### Selection among crystals that contain antimony by effective electron mass

Which of 8 crystals that contain antimony has an effective electron mass of 1.47 mₑ, within 0.01 mₑ, is determined by calculating the effective electron mass of one candidate at a time with vdW-DF-C09 in SIESTA. The calculations used structures previously relaxed with PBEsol. For each candidate, the minimum direct gap from earlier calculations is given in the following table.

```
candidate,structure,minimum direct gap (eV)
CdPbSb4O12,P-31m,2.198
Sc2Ga3Sb5,Imm2,0.764
CaPbSb4O12,P-31m,2.808
ZnPbSb4O12,P-31m,2.137
TaNbSb2O10,Pm,1.375
RbMnSb,P4/nmm,0.745
MgPbSb4O12,P-31m,2.467
SrPbSb4O12,P-31m,2.865
```

The selection relies on a trend seen in earlier results for crystals that contain antimony: a larger minimum direct gap mostly accompanies a smaller effective electron mass. The search begins with SrPbSb4O12, which gives 0.38 mₑ. Since the value falls short of the target, the search moves to a smaller minimum direct gap and takes Sc2Ga3Sb5 (0.764 eV). Its result is 0.50 mₑ. With the value too low, the next choice is RbMnSb, whose minimum direct gap of 0.745 eV is smaller. The calculation gives 1.47 mₑ. With this result the target of 1.47 mₑ is met within the tolerance, and the search among the crystals ends here.